# Biaxial strain in its plane required for a given minimum direct gap in MoTe2 (single layer)

The aim is the biaxial strain in its plane giving MoTe2 (single layer) a minimum direct gap of 0.92 eV, within 0.02 eV, found by LDA calculations in GPAW 26.7.0. Values exist only at 0, +1, +2 and +4 %, with no intermediate settings.

Run one, at +1 %, gives 1.16 eV. The value is too high, and one run does not show which way to go, so +2 % is tried next: 1.08 eV. A linear estimate places the target at about +4.0 %. The run at the nearest setting, +4 %, yields 0.92 eV. The result matches the target of 0.92 eV within the tolerance, so the search ends after three runs.